Finding the share of Si replaced by In at which SiS2 (P2_1/c) reaches a target maximum gap near the Fermi level

In this protocol the share of Si replaced by In is varied until the maximum gap near the Fermi level of SiS2 (P2_1/c), calculated with r2SCAN+D3(BJ) in the unnamed plane-wave code, matches 3.38 eV within 0.05 eV. Within the present set of calculations, the setting can take only the values 0, 6.25, 12.5 and 25 %, and values in between are not accessible.

At 6.25 %, the starting point of the search, the result is 3.28 eV.

Because the value is too low and the direction of the change is not yet known, a second calculation is carried out at 12.5 %, giving 2.99 eV.

The direction of the last step proved wrong, so a run on the other side, at 0 %, follows. It gives 3.41 eV.

At 0 % the result of 3.41 eV satisfies the target of 3.38 eV, and no further runs are needed. In total, three runs were made.